Finding a target mean nearest-neighbour distance among crystals that contain lithium

Which of 10 crystals that contain lithium has a mean nearest-neighbour distance of 1.94 Å, within 0.03 Å? We calculate the mean nearest-neighbour distance with PBEsol in SIESTA, one candidate at a time.

The mean atomic mass is already known for each candidate. The table lists it.

```
candidate	structure	mean atomic mass (u)
Li8PbO6	R-3	23.91
LiPd2Sn	Heusler	84.62
Na2LiSc3S6	P2/m	31.68
LiAgB2Te4	I-4	80.85
LiCuSi	P-62m	32.86
Li2CdGeTe4	I-42m	88.66
LiAgF2	P4/mmm	38.20
LiHgC12	P6/mmm	25.12
Li4IN	R-3m	28.11
Li2AlGaO4	C222_1	21.82
```

We use a trend from earlier results. In crystals that contain lithium, the mean nearest-neighbour distance is mostly larger when the mean atomic mass is higher.

The search begins with LiCuSi, which gives 2.45 Å.

This is too high. So the next crystal should have a lower mean atomic mass. We take Li2AlGaO4, with mean atomic mass 21.82 u. It gives 1.83 Å.

A straight line through the last two results reaches the target at a mean atomic mass near 23.78 u. The closest candidate still left is Li8PbO6 (23.91 u), which gives 1.95 Å.

So the search ends with this crystal, close enough to 1.94 Å.